### What biaxial strain in the (10-10) plane brings the minimum direct gap of GaN (wurtzite) to a target value

Using HSE06 in VASP, I searched for the biaxial strain in the (10-10) plane at which GaN (wurtzite) has a minimum direct gap of 2.683 eV, within 0.030 eV. The available runs are at 0, +1, +2 and +3 %, and computing at any other setting was not possible.

The first run, at 0 %, gives 3.247 eV.

With the first run at the end of the range already too high, the search could only move one way. Running +1 % gave 3.066 eV.

Drawing a straight line through the last two points puts the target near +3.1 %. At +3 %, the closest setting available, the result is 2.700 eV.

Close enough: the result is within tolerance, and three runs were needed in total.